Transverse strain of PbTiO3 (P4mm) as a function of strain along [001] under uniaxial stress

Using Quantum ESPRESSO with PW91, we search for the strain along [001] under uniaxial stress that brings the transverse strain of PbTiO3 (P4mm) to −0.23 % within 0.03 %. The accessible settings are restricted to -1.6, -0.8, +0.8 and +1.6 %.

The first run, at +1.6 %, gives −0.29 %.

Because a crystal that is stretched in one direction usually shrinks across it, a value that is too low points to +0.8 %. It gives −0.14 %. No available setting reaches the target of −0.23 % within tolerance. The results for the neighbours +0.8 % and +1.6 % lie on either side, with +1.6 % closest at −0.29 %. A straight line between them meets the target at about +1.28 %.